The question here is which of 12 crystals that contain sulfur has a band gap of 2.159 eV to within 0.100 eV. We calculate the band gap candidate by candidate with r2SCAN, using the unnamed code.

The mean atomic mass of each candidate is already available, as the following table shows.

| candidate | mean atomic mass (u) |
|---|---|
| SnSb2Te2S2 (R-3m) | 97 |
| MgH2SO5 (C2/c) | 15 |
| Rh3Pb2S2 (R-3m) | 112 |
| YS2 (C2/m) | 51 |
| LuSc3S4 (Pm-3m) | 55 |
| ZnBeS2 (R3m) | 35 |
| Sn4TeSeS6 (R3m) | 73 |
| Mg3TeSeS (P3m1) | 52 |
| AlS (Pnnm) | 30 |
| SrSnS3 (Pnma) | 61 |
| ZnCd3HgS5 (Cm) | 76 |
| Al2CuAsS2 (I-4m2) | 43 |

Earlier results for crystals that contain sulfur show that those with a higher mean atomic mass mostly have a smaller band gap, and we use this to guide the choice among them.

The first candidate is Mg3TeSeS, with a band gap of 2.018 eV.

The value lies below the target, so we move to YS2, whose lower mean atomic mass of 51 u should help. It gives 2.211 eV.

This meets the target of 2.159 eV within the tolerance, so the search ends with this crystal.